## The distance to the site's neighbours of TaNbP2 (Cm) as a function of share of P replaced by Ge: locating a target value

Our question concerns TaNbP2 (Cm): which share of P replaced by Ge yields a distance to the site's neighbours of 2.576 Å within 0.001 Å? We proceed by running PBEsol calculations in the unnamed code. Calculations are available only at 0, 5.56, 8.33 and 16.67 %, so the answer has to be one of these settings.

At 8.33 %, the starting point, the result is 2.579 Å.

The result lies above the target, and the direction is not yet known, so we add a run at 0 %. It gives 2.521 Å.

The target is bracketed by 0 % and 8.33 %, so we run at 5.56 % next and find 2.576 Å.

We have thus reached 2.576 Å within the tolerance, and the search finishes here.